At what biaxial strain in the (0001) plane is the volume per atom of PbSbAsO6 (P312) equal to 13.68 Å³, within 0.03 Å³? PET-OMAD-S calculations in UPET give the answer. The available settings are -2.4, -1.2, 0, +1.2 and +2.4 %, and no others can be run.

The search starts at 0 %, with a result of 13.85 Å³.

The current value is too high. It is known that stretching a crystal usually gives it more volume. This points to -2.4 %, and the run there gives 13.52 Å³.

A straight line through the last two runs reaches the target at about -1.2 %. The nearest available setting is -1.2 %, which gives 13.69 Å³.

The result lies within the tolerance, so no further run is needed.